## Looking through aluminium vacancies for the right defect formation energy

We have 10 aluminium vacancies and want one whose defect formation energy is 3.4 eV, give or take 0.4 eV. The defect formation energy is calculated with Quantum ESPRESSO 7.5 at the PBEsol level, one crystal at a time.

Before we begin, it helps to look at the maximum shift of a host atom of each candidate, known from earlier calculations.

| candidate | crystal structure | defect | max. shift of a host atom (Å) |
|---|---|---|---|
| Al5BN6 | R3 | Al vacancy (site 2 of 3), cell of 47 atoms | 0.29 |
| TiNb2AlC2 | P3m1 | Al vacancy (next to 6 Al, 3 Nb and 3 Ti), cell of 47 atoms | 0.08 |
| AlIn2PN2 | Cm | Al vacancy (next to 1 N), cell of 35 atoms | 0.63 |
| Al3Ru2 | I4/mmm | Al vacancy (next to 6 Al and 8 Ru), cell of 44 atoms | 0.10 |
| Al2Cu | antifluorite | Al vacancy, cell of 23 atoms | 0.03 |
| TaNb3Al4O16 | Immm | Al vacancy (site 1 of 2), cell of 23 atoms | 0.33 |
| Al2Au | antifluorite | Al vacancy, cell of 23 atoms | 0.05 |
| AlP | zinc blende | Al vacancy, cell of 31 atoms | 0.10 |
| AlGa2InO6 | R3 | Al vacancy, cell of 39 atoms | 0.23 |
| SrAl2B2O7 | R32 | Al vacancy, cell of 35 atoms | 0.90 |

Earlier results for aluminium vacancies show that those with a larger maximum shift of a host atom mostly have a higher defect formation energy. We use this to guide our choice.

We start with the Al vacancy in SrAl2B2O7, whose defect formation energy comes out as 12.9 eV.

Too high. Following the rule of thumb, we move to a smaller maximum shift of a host atom and try the Al vacancy in Al5BN6 (0.29 Å), which gives 8.3 eV.

The result is above the target, so the next candidate should have a smaller maximum shift of a host atom. We choose the Al vacancy in Al2Cu, with 0.03 Å, and get 2.2 eV.

The last two results define a straight line that reaches the target at a maximum shift of a host atom of about 0.08 Å. The Al vacancy in TiNb2AlC2, with 0.08 Å, is the closest of the remaining crystals, and it gives 3.4 eV.

This is within the tolerance, so this crystal is the one we were looking for.